Finding the pressure that gives Ge8Te3Se2S3 (C2/m) the wanted lattice parameter c

We looked for the pressure at which the lattice parameter c of Ge8Te3Se2S3 (C2/m) comes to 6.5807 Å, give or take 0.0200 Å. All runs were done with SevenNet-l3i5 in SevenNet. Keep in mind that results exist only at 0, 1.5, 3, 4.5 and 6 GPa.

We start at 0 GPa, which gives 6.9817 Å.

So far the result is too high. We know that pressure usually shortens the lattice parameters, so the search moves to 3 GPa. That run gives 6.7532 Å.

Still short of the target, though moving the right way. Going on to 6 GPa gives 6.5927 Å.

That counts as a match for the target, and the search ends here after three runs.